Calculations with PBE in SIESTA were used to determine at which biaxial strain in the (11-20) plane the volume per atom of GaIn5N6 (P3m1) comes to 15.37 Å³, within 0.04 Å³. Runs are available at -1.5, 0, +1.5 and +3 % and at no other settings, which means the setting in question can only be one of these.

The initial run is made at 0 % and gives 15.62 Å³. It is known that stretching a crystal usually gives it more volume. With the current value too high, this pointed the search toward -1.5 %, and the run there gave 15.35 Å³. This lies within the tolerance, so the search ends here after two runs.